Reaching a target minimum direct gap in Na3Sb (P6_3/mmc) by adjusting the biaxial strain in the (0001) plane

We seek the biaxial strain in the (0001) plane at which Na3Sb (P6_3/mmc) has a minimum direct gap of 0.458 eV, to within 0.005 eV. The answer comes from PBEsol calculations run in VASP 6.6.1. Calculations are available only at -2, -1, 0, +1 and +2 %.

Starting at 0 %, the calculation returns 0.437 eV. This value is too low. One run does not show which way to move, so a second run is made at +2 %. It gives 0.382 eV. A straight line through the last two runs reaches the target at about -0.8 %. The nearest available setting is -1 %, which gives 0.459 eV. This meets the target of 0.458 eV within the tolerance. Three runs were needed in total.